The task is to find the biaxial strain in the (100) plane at which the strain normal to the plane of TaNbCN (P4/mmm) reaches 1.118 %, within 0.200 %. We answer it with PET-MAD-S 1.6 calculations in UPET. Here the available settings are -2.4, -1.2, +1.2 and +2.4 %, and results exist for no others.

Starting at +1.2 %, the result is -1.058 %. The result up to now is too low. It is known that a crystal that is stretched in a plane usually gets thinner across it, so the setting should be changed in that sense, and we therefore try -2.4 %, obtaining 2.265 %.

A linear estimate based on the last two runs gives about -1.2 %. The nearest possible setting, -1.2 %, yields 1.128 %. The result agrees with 1.118 % to within the tolerance, and no further runs are needed.